Which of 12 crystals that contain tin has a minimum direct gap of 2.54 eV, within 0.10 eV? We calculate the minimum direct gap with r2SCAN in VASP, one candidate at a time. For every candidate, the mean atomic mass is known in advance and listed below.

```
candidate      structure  mean atomic mass (u)
Rb2SnAs2            Ibam                    88
SnSiO4            P6_3mc                    35
SiGeSn2O8          I-4m2                    39
Zr2Sn2SeS7            Cm                    60
SnPb5S6             C2/m                   112
NaLaSn2O6          I-42m                    50
SrSnO3            P6_3mc                    51
GeSnTe2             R-3m                   112
CsSnI3            P4/mbm                   126
Cs2GeSnBr2Cl4     I4/mmm                    76
Sn2SeS            P4/nmm                    87
Cs2SnI3Br3           R3m                   112
```

For crystals that contain tin, earlier results point to an opposite trend: a higher mean atomic mass mostly means a smaller minimum direct gap. That trend guides our choice.

1. First up is Sn2SeS. Its minimum direct gap is 0.82 eV.
2. We are too low, which points to a crystal with a lower mean atomic mass. With 39 u, SiGeSn2O8 fits, and it gives 2.47 eV.

That makes this crystal the one we wanted, and the search is done.